The task is to find, among 8 crystals of space group P321, one with a band gap of 0.9 eV, within 0.2 eV. Candidates are calculated one after another with HSE06@PBE in GPAW 26.7.0. Before these calculations, all structures were relaxed with a different method, r2SCAN. For all candidates, the mean atomic mass is known in advance:

| candidate | mean atomic mass (u) |
|---|---|
| Si3SnC2 | 37.8 |
| SnSiO4 | 35.1 |
| GeSnO4 | 42.6 |
| SnCO4 | 32.5 |
| Si3Sn2C | 55.6 |
| SiGeO4 | 27.5 |
| CaCO3 | 20.0 |
| K3Sb2Cl9 | 48.6 |

Earlier results for crystals of space group P321 show that those with a higher mean atomic mass mostly have a smaller band gap, and we use this to guide the choice.

Starting with SiGeO4, we obtain 5.9 eV. This is too high, so we move to a crystal with a higher mean atomic mass: K3Sb2Cl9, with 48.6 u. It gives 3.2 eV. Because the last result is too high, the next choice is Si3Sn2C, a crystal with a higher mean atomic mass (55.6 u). It gives 1.0 eV. That is within the tolerance, so the search ends with this crystal.